The question is at which biaxial strain in the (0001) plane the in-plane stress of ZnSiSbAs (R3m) comes to -0.7 GPa, within 0.1 GPa. It is settled by SevenNet-l3i5 calculations run in SevenNet. We can run at -1, -0.5, +0.5 and +1 %, nothing in between.

First run at -0.5 % gives -0.4 GPa.

Next run: -1 %, chosen because the value is too high and more stretching needs more tensile stress. It gives -0.7 GPa.

-1 % meets the target with -0.7 GPa, after two runs.